### Finding the biaxial strain in the (10-10) plane that gives GaAlN2 (P3m1) the wanted minimum direct gap

I want to know at which biaxial strain in the (10-10) plane the minimum direct gap of GaAlN2 (P3m1) comes to 2.46 eV, within 0.02 eV. To find out, I run PBEsol calculations in VASP 6.6.1. The settings at which I am able to carry out runs are 0, +0.5, +1 and +1.5 %.

My first run is at +0.5 %. The result is 2.49 eV. That is too high, and a single run does not tell me which way to go, so I make a second run at 0 %. It gives 2.58 eV. The last step went the wrong way, so I try +1 %, on the other side. It gives 2.41 eV. No setting meets the tolerance. The target of 2.46 eV lies between the results for +0.5 % and +1 %, which are neighbours, but neither is close enough. The closest is +0.5 %, with 2.49 eV. A straight line between the two results reaches the target at about +0.69 %.